## Static permittivity of Ba4Ta2O9 (P6_3/m) as a function of strain along [1-100] under uniaxial stress

The aim is to find the strain along [1-100] under uniaxial stress at which Ba4Ta2O9 (P6_3/m) has a static permittivity of 18.76, within 0.07. The static permittivity is calculated with PBEsol in the unnamed code. Calculations are available only at -2.4, -1.2, 0, +1.2 and +2.4 %.

At 0 %, the first run yields 17.97. The value is below the target. Since a single run gives no direction, a second run follows at -1.2 %, with 17.67. A linear estimate from the last two runs places the target near +3.2 %. The closest setting that can be run is +2.4 %, and it gives 18.77. This meets the target of 18.76 within the tolerance, and no further runs are needed.